Which of 8 single layers has an in-plane Young's modulus of 43.1 N/m, within 2.0 N/m? Candidates are run in turn with PBEsol+D3(BJ) in GPAW 26.7.0. Table of mean nearest-neighbour distances for all candidates, taken from earlier calculations:

| candidate | mean nearest-neighbour distance (Å) |
|---|---|
| BSb | 2.128 |
| Sb | 2.833 |
| Al2TeSe | 2.535 |
| Ga2TeSe | 2.490 |
| P | 2.216 |
| In2TeSe | 2.709 |
| BN | 1.444 |
| HgSnSe2 | 2.657 |

Earlier results for single layers show that those with a larger mean nearest-neighbour distance mostly have a lower in-plane Young's modulus. This guides the choice of candidates. First candidate: BN. Calculated in-plane Young's modulus: 277.7 N/m. Above target. The next candidate, In2TeSe, has a larger mean nearest-neighbour distance of 2.709 Å and returns 48.7 N/m. The value exceeds the target. Next is Sb, which has a larger mean nearest-neighbour distance (2.833 Å). Result: 40.3 N/m. Search stopped. Judging by the results and the rule that guided the search, the mean nearest-neighbour distance of the wanted crystal should lie between 2.709 Å and 2.833 Å. None of the candidates left untried has a mean nearest-neighbour distance in that range. The closest result came from Sb, at 40.3 N/m. In total, three runs were made.